Among 10 crystals of space group C2/m that contain oxygen, we look for one whose density lies within 0.10 g/cm³ of 4.11 g/cm³. The calculations use VASP 6.6.1 at the PBE level, one candidate at a time. The candidates, with their known values of mean atomic mass, are as follows.

| candidate | mean atomic mass (u) |
|---|---|
| Ti2TaNbO8 | 41.47 |
| Li2Al3AuO6 | 32.32 |
| Sc2Ga2SiO8 | 29.65 |
| Li2AlGaO4 | 21.82 |
| Lu4HfSe4O4 | 96.79 |
| HfSiSn2O8 | 47.67 |
| Na2MnO3 | 24.82 |
| ZnCd5O6 | 60.29 |
| AlBiO3 | 56.79 |
| Li2NbMn3O8 | 28.54 |

The choice of candidate is guided by earlier results for crystals of space group C2/m that contain oxygen: in these, the mean atomic mass and density mostly rise together, so a higher mean atomic mass points to a higher density.

1. First, Ti2TaNbO8 is calculated, giving 6.04 g/cm³.
2. Since the value is too high, Li2AlGaO4 is tried next because of its lower mean atomic mass of 21.82 u. Its result is 4.15 g/cm³.

As this falls within the tolerance, the search ends with this crystal after two runs.